Which of these 8 films that contain magnesium has a surface energy of 0.405 J/m², within 0.030 J/m²? The surface energy is calculated with SevenNet-l3i5 in SevenNet, one candidate at a time. From earlier calculations, the candidates have the following values of mean nearest-neighbour distance:

| candidate | crystal structure | film | mean nearest-neighbour distance (Å) |
|---|---|---|---|
| MgZn2Se3(11-20) | P3m1 | 6.1 Å | 2.4474 |
| MgF2(001) | Pa-3 | 9.9 Å | 1.9828 |
| Mg2SeS(110) | P4/mmm | 8.0 Å | 2.6095 |
| MgSiO3(0001) | R-3 | 18.3 Å | 1.8266 |
| MgB2(10-11) | P6/mmm | 8.5 Å | 1.9194 |
| MgAlInO4(11-20) | R3m | 8.2 Å | 1.9278 |
| MgNb2O6(100) | P-42_1m | 9.5 Å | 1.8975 |
| MgSnPb4S6(110) | P2/m | 10.8 Å | 2.7050 |

Among films that contain magnesium, a larger mean nearest-neighbour distance has mostly gone with a lower surface energy in earlier results, and the search uses that as a guide.

The first candidate is MgB2(10-11), with a surface energy of 1.594 J/m². Since that is too high, we pick MgSnPb4S6(110), whose mean nearest-neighbour distance is larger at 2.7050 Å. Its result is 0.305 J/m². A linear estimate from the last two results points to a mean nearest-neighbour distance of about 2.6441 Å. The closest remaining candidate is Mg2SeS(110), at 2.6095 Å, and it gives 0.311 J/m². Since that is too low, we pick MgZn2Se3(11-20), whose mean nearest-neighbour distance is smaller at 2.4474 Å. Its result is 0.420 J/m². This crystal is the one we were after, and the search ends.